Tuning the density of HfTiN (Cmmm) by biaxial strain in the (100) plane

The goal is a density of 10.087 g/cm³ for HfTiN (Cmmm), within 0.020 g/cm³. The setting varied is the biaxial strain in the (100) plane. Calculations use PET-MAD-S 1.6 in UPET. Runs are possible only at the following settings: -3, -2, -1 and 0 %.

The first run is at 0 %. It gives 9.642 g/cm³. The current value is too low. It is known that stretching a crystal usually lowers its density. The search therefore moves to -1 %, which gives 9.787 g/cm³. The linear estimate through the two latest points is -3.1 %. Rounded to an available setting, this is -3 %. The calculation there gives 10.077 g/cm³. This meets the tolerance. The workflow ends the search.